At which biaxial strain in the (0001) plane does the density of ZnCdTe2 (P3m1) reach 5.446 g/cm³, within 0.006 g/cm³? Calculations with CHGNet 0.3.0 in the chgnet package answer this. Only the values -0.75, 0, +0.75 and +1.5 % can be sampled in the calculations.

At +0.75 %, the first run gives 5.466 g/cm³.

The last value was too high. It is known that stretching a crystal usually lowers its density. This points to +1.5 % as the next setting. The run gave 5.434 g/cm³.

The results for +0.75 % and +1.5 % lie on either side of the target of 5.446 g/cm³. These settings are neighbours. Neither is within the tolerance, so no setting fits. The nearest result is 5.434 g/cm³, from +1.5 %. Between the two, a straight line reaches the target at about +1.22 %.